Task: set the share of Mg replaced by Pb so that the volume per atom of CaMgGe (half-Heusler) is 26.31 Å³, within 0.20 Å³. Method: SevenNet-l3i5. Program: SevenNet. Only the settings 0, 25, 50, 75 and 100 % can be computed.

Run 1 is at 50 %. It gives 27.50 Å³.

The value is too high. One run does not show the direction. A second run at 0 % gives 26.20 Å³.

At 0 %, the result is 26.20 Å³. The target is met after two runs.